### Which biaxial strain in the (100) plane brings V2H (C222) to the target mean nearest-neighbour distance?

This part looks for the biaxial strain in the (100) plane that gives V2H (C222) a mean nearest-neighbour distance of 1.756 Å, within 0.002 Å. All runs use PET-MAD-S 1.6 in UPET 0.3.1. We can only run the calculation at -2.4, -1.6, -0.8 and 0 %.

To begin with, we calculate at 0 % and get 1.774 Å. So far the result is too high. We know that stretching a crystal usually moves its atoms apart, and that points the search toward −0.8 %. The run with −0.8 % gave 1.765 Å.

A linear estimate based on the last two runs gives about −1.60 %. The closest available choice is −1.6 %, which yields 1.755 Å. That falls within the tolerance, which finishes the search after three runs.